This section searches 13 crystals of three elements for one with a longitudinal speed of sound of 5.59 km/s. A deviation of 0.20 km/s is allowed. Each candidate is calculated separately with PBEsol in Quantum ESPRESSO 7.5.

Earlier calculations give the mean nearest-neighbour distance for every candidate. We collect them in the following table.

```
candidate              mean nearest-neighbour distance (Å)
AlIn2Sb3 (P3m1)                                       2.74
MgCdTe2 (P-4m2)                                       2.79
Al3PN2 (I-4m2)                                        2.00
LaB2C2 (P4/mbm)                                       1.79
TiInAu (half-Heusler)                                 2.71
GaCuS2 (I-42d)                                        2.27
GaAlN2 (P4/mmm)                                       2.07
Sc3AlN4 (Imm2)                                        2.04
NbVIr6 (Fm-3m)                                        2.72
AlBP2 (P-4m2)                                         2.11
ZrSO (P2_13)                                          2.24
K4IF3 (Pm-3m)                                         3.03
ZrNiSn (half-Heusler)                                 2.63
```

Among crystals of three elements, a larger mean nearest-neighbour distance mostly goes with a lower longitudinal speed of sound. This is known from earlier results. It helps us choose the next candidate. The first candidate is AlIn2Sb3. Its longitudinal speed of sound comes out as 3.82 km/s. The result falls short of the target. The next crystal needs a smaller mean nearest-neighbour distance. GaCuS2 fits this with 2.27 Å. Its result is 5.58 km/s. The result lies within the tolerance. This crystal is the answer, found after two runs.